Picking one crystal from crystals of space group R3m by its effective hole mass

Using r2SCAN+D4 in the unnamed code, candidates from 9 crystals of space group R3m are calculated in turn to find an effective hole mass of 1.056 mₑ, within 0.010 mₑ. Known minimum direct gap of the candidates, taken from earlier calculations:

| candidate | minimum direct gap (eV) |
|---|---|
| Al4BiSbAs2 | 0.35 |
| Cd5SeS4 | 1.21 |
| In2TeSe | 0.61 |
| Al4GaAsP4 | 2.31 |
| Al5As2P3 | 2.74 |
| In5As2P3 | 0.61 |
| RbLiIBr | 4.19 |
| Bi2Te3 | 0.62 |
| Bi3SbTe3Se3 | 0.55 |

In crystals of space group R3m, minimum direct gap is a useful guide, since earlier results mostly pair a larger minimum direct gap with a larger effective hole mass. First candidate: Al4BiSbAs2, with an effective hole mass of 0.176 mₑ. Since the value is too low, RbLiIBr is tried next for its larger minimum direct gap of 4.19 eV. It gives 1.058 mₑ. Found after two runs: this crystal is within the tolerance of the target value.